At which biaxial strain in the (111) plane does the density of OsGe (P2_13) reach 15.75 g/cm³, within 0.03 g/cm³? Calculations with PET-OMAD-S+D3(BJ) in UPET answer the question. Calculations are available only at -0.8, 0, +0.8 and +1.6 %.

At 0 %, the first calculation gives 15.56 g/cm³. The value found up to this point is too low. Stretching a crystal usually lowers its density, so the search moves to -0.8 %, where the result is 15.74 g/cm³. The target is reached within the tolerance, and the search finishes here.